**Tuning the density of Hf3Ti3N4O6 (Cm) by biaxial strain in the (001) plane**

The goal is a density of 6.778 g/cm³ for Hf3Ti3N4O6 (Cm), within 0.020 g/cm³. We vary the biaxial strain in the (001) plane and calculate with PBEsol in VASP. Calculations are available only at -1.2, 0, +1.2 and +2.4 %.

Run one uses 0 % and gives 6.895 g/cm³. Because stretching a crystal usually lowers its density, a result that is too high points to +2.4 %. That setting gives 6.675 g/cm³.

A linear estimate from the last two runs gives about +1.3 %. We run at +1.2 %, the closest setting, and obtain 6.786 g/cm³. This is within the tolerance of the target, so the search stops.

A full list of the runs, in order, is given below.

```
strain (%)	density (g/cm³)
0	6.895
2.4	6.675
1.2	6.786
```